The maximum zone-centre phonon frequency without LO shift of MoP (WC type) depends on the biaxial strain in the (0001) plane. The setting at which it reaches 440 cm⁻¹, within 1 cm⁻¹, is located here by calculations with LDA in CP2K. Calculations can be performed only at the following settings: -2.4, -1.6, -0.8 and 0 %.

The first run, at −1.6 %, gives 433 cm⁻¹. Being too low, this value calls for a second run, since the direction of change cannot be inferred from one result. At −0.8 % the value is 426 cm⁻¹.

A linear estimate from the last two results places the target near −2.40 %. The run is therefore made at −2.4 %, the closest setting available, and yields 440 cm⁻¹. The deviation from the target is within the tolerance, and the search ends here.